**Target density for NbCu2 (P6_422): a search over the pressure**

This section describes how I searched for the pressure at which the density of NbCu2 (P6_422) equals 8.678 g/cm³ within 0.010 g/cm³, with calculations at the PBE level in VASP 6.6.1. Only 0, 1.5, 3 and 4.5 GPa can be used as settings.

At 0 GPa, the first calculation yields 8.438 g/cm³. I found the value to be too low. As pressure raises the density, the next setting to try was 1.5 GPa, and it gave 8.519 g/cm³.

A linear estimate from the last two points gives about 4.4 GPa, so I chose the nearest available setting, 4.5 GPa. This yields 8.671 g/cm³. That is close enough to the target of 8.678 g/cm³, and no further runs were needed.